## Tuning the maximum zone-centre phonon frequency without LO shift of InAlSb2 (P3m1) by biaxial strain in the (0001) plane

At which biaxial strain in the (0001) plane does the maximum zone-centre phonon frequency without LO shift of InAlSb2 (P3m1) come to 262.01 cm⁻¹, within 0.80 cm⁻¹? We answer this with SevenNet-0 calculations in SevenNet 0.13.0. Runs are available at -1.2, 0, +1.2 and +2.4 % and at no other setting.

We start at -1.2 % and obtain 277.90 cm⁻¹. With the first run at an end setting already too high, the search continues in the one direction left open. It tries +1.2 % and obtains 268.58 cm⁻¹. Drawing a straight line through the last two results places the target near +2.9 %. We take +2.4 %, the nearest setting we can use, and obtain 261.75 cm⁻¹. The result lies within the tolerance, which ends the search after three runs.